Here we search among 10 crystals that contain aluminium for a mean nearest-neighbour distance of 2.617 Å. A result within 0.030 Å counts as a match. We calculate the candidates one after another with r2SCAN in VASP 6.6.1.

To guide the search, we can use the mean atomic mass, which is known for all candidates. Here it is:

| candidate | mean atomic mass (u) |
|---|---|
| ZnAl2SnN4 (Pm) | 37 |
| AlRh3 (P6_3/mmc) | 84 |
| LiAlO2 (R-3m) | 16 |
| NbAl6Mo (Cmmm) | 44 |
| Al3InAs2P2 (Pm) | 51 |
| TiAl6Ru3 (Amm2) | 51 |
| TiAl2RuW (I4mm) | 77 |
| ZrAl3 (Cu3Au type) | 43 |
| Y2Sc4AlGaN8 (P1) | 35 |
| Nb2Al3CuRu4 (Amm2) | 73 |

When we choose among the candidates, a pattern from earlier results helps. In crystals that contain aluminium, those with a higher mean atomic mass mostly also have a larger mean nearest-neighbour distance.

First we take TiAl6Ru3, for which the mean nearest-neighbour distance is 2.567 Å.

Too low. So the next pick has a higher mean atomic mass. Nb2Al3CuRu4, with 73 u, gives 2.589 Å.

This falls within the tolerance, so the search is complete after two runs, and this crystal is our answer.